Target volume per atom of HfTiSi4 (F222) reached through the strain along [001] under uniaxial stress

The strain along [001] under uniaxial stress at which the volume per atom of HfTiSi4 (F222) reaches 15.15 Å³, within 0.02 Å³, is sought by calculations with PBE in VASP 6.6.1. No settings other than -1, 0, +1 and +2 % were considered in the runs.

At 0 %, the first run yields 15.26 Å³. It is known that stretching a crystal usually gives it more volume. As the current value is too high, -1 % is run next and gives 15.16 Å³. This is within the tolerance, and the search is ended.